For Ga2S3 (Cc), find the share of S replaced by Te at which the lattice parameter a comes to 12.041 Å within 0.070 Å. Each run is a calculation with PBE in the unnamed plane-wave code. Runs can be done only at 0, 33.3, 66.7, 83.3 and 100 %.

At 0 %, the first run gives 11.439 Å. Result of the first run: too low, at an extreme setting. That leaves the settings on one side only. Next: 66.7 %, which gives 12.307 Å. The straight line through the last two points meets the target near 46 %. Next, then, is 33.3 %, with 12.021 Å. That result is close enough to the target of 12.041 Å, and the search stops after three runs.

For reference, here are all the runs in the sequence in which they were made.

```
share replaced (%)	a (Å)
0	11.439
66.7	12.307
33.3	12.021
```